Screening of single layers for a target electron affinity

To identify a crystal with an electron affinity of 3.44 eV (tolerance 0.10 eV) among 13 single layers, HSE06 calculations were run in VASP for one candidate at a time. All crystal structures had been relaxed with r2SCAN before these calculations. Previously calculated values of the band gap for the candidates are summarised below.

| candidate | band gap (eV) |
|---|---|
| In2PbTe4 | 0.339 |
| BiSbTe2S | 1.196 |
| TiSnS4 | 0.916 |
| GaS | 3.289 |
| W2MoS6 | 2.124 |
| GaIn3Te4 | 1.992 |
| ZrO2 | 6.129 |
| Mo2TeSe3 | 1.822 |
| B2AsN | 2.159 |
| Ge2Sb2S5 | 0.985 |
| TiS3 | 1.117 |
| Ti2W2MoS10 | 0.464 |
| BSb | 0.605 |

Among single layers, earlier results showed that the electron affinity was mostly smaller where the band gap was larger, and candidates were chosen accordingly.

The first candidate was TiSnS4, for which the electron affinity came out as 6.09 eV. The result was too high, so a crystal with a larger band gap was chosen next: ZrO2, with a band gap of 6.129 eV. It gave 2.76 eV. Since the value fell short of the target, the next candidate had a smaller band gap. This was GaS (3.289 eV), which gave 3.48 eV. This crystal met the requirement, and the search ended after three runs.